We ask which of 14 crystals of space group C2/m that contain sulfur has a maximum zone-centre phonon frequency without LO shift of 361.31 cm⁻¹, within 5.00 cm⁻¹. The maximum zone-centre phonon frequency without LO shift is calculated with PET-MAD-S 1.6+D3(BJ) in UPET 0.3.1, one candidate at a time.

For each candidate, the table below lists the mean nearest-neighbour distance obtained in earlier calculations.

```
candidate,mean nearest-neighbour distance (Å)
Li2InBiS4,2.632
Li2LaBiS4,2.683
GeSeS,2.445
NaIn2AgS4,2.673
GaS,2.331
TiSn4S10,2.524
Sb4Te3S3,2.766
Zr2Hf3S10,2.545
Sn2Se3S,2.637
ZrSeS,2.605
PtSnS4,2.425
Hf3Se2S4,2.562
PtSnSe2S2,2.481
Bi4Te3S3,2.862
```

Earlier results for crystals of space group C2/m that contain sulfur show that those with a larger mean nearest-neighbour distance mostly have a lower maximum zone-centre phonon frequency without LO shift. This trend guides the choice among the candidates.

A first calculation on Bi4Te3S3 yields 237.68 cm⁻¹.

That falls short of the target, which points to a smaller mean nearest-neighbour distance. The next candidate is GeSeS (2.445 Å), and it yields 358.24 cm⁻¹.

That crystal meets the target within the tolerance, so the search concludes here, having taken two runs.